# Candidates from crystals of four elements for a required minimum direct gap

Using HSEsol in VASP, calculate the minimum direct gap of 9 crystals of four elements one by one until one comes to 3.881 eV within 0.100 eV. All crystal structures had first been relaxed with PBE.

Each candidate's mean atomic mass, known beforehand, is listed below.

```
candidate	mean atomic mass (u)
Na2Bi2SO3 (Imm2)	68.00
HfTi2GeO8 (Cm)	39.57
MgH4Cl2O2 (C2/m)	14.58
Hf2GeSnO8 (Cmm2)	56.36
ScAlBi2O6 (P-6m2)	58.59
Na2SnPbI6 (P4/m)	113.33
HfTiPb2O6 (Fm-3m)	73.68
Ba2HfPbO6 (P4/mmm)	75.63
HgSnPb4Te6 (P-3m1)	159.47
```

For crystals of four elements, a higher mean atomic mass has mostly gone with a smaller minimum direct gap in earlier results. This guides the choice here. For HfTi2GeO8, taken first, the calculated minimum direct gap is 4.060 eV. Going to a higher mean atomic mass because the value is too high: Hf2GeSnO8, mean atomic mass 56.36 u, result 3.896 eV. Match found: this is the crystal that was looked for. Search closed.